The task is to find which of 10 crystals with the Heusler structure that contain tin has an entropy at 298 K of 39.0 J/(K·mol of atoms), within 0.5 J/(K·mol of atoms). The entropy at 298 K is calculated for one candidate at a time with PBEsol in VASP. Already known for every candidate is the mean atomic mass, listed here:

```
candidate  mean atomic mass (u)
LiNi2Sn                      61
HfNi2Sn                     104
YAu2Sn                      150
YAg2Sn                      106
YPd2Sn                      105
LiPd2Sn                      85
ScNi2Sn                      70
LuRu2Sn                     124
ZrNi2Sn                      82
YCu2Sn                       84
```

The choice of candidate follows a trend from earlier results for crystals with the Heusler structure that contain tin: where the mean atomic mass is higher, the entropy at 298 K is mostly higher as well.

1. Calculation of YAg2Sn comes first and gives 46.7 J/(K·mol of atoms).
2. To lower the result, the search moves to a lower mean atomic mass, choosing ScNi2Sn (70 u). Its result is 35.2 J/(K·mol of atoms).
3. The linear estimate from the last two results is a mean atomic mass of about 82 u. The closest remaining candidate is ZrNi2Sn, with 82 u. It gives 38.6 J/(K·mol of atoms).

This crystal is the one that was looked for, and the search ends after three runs.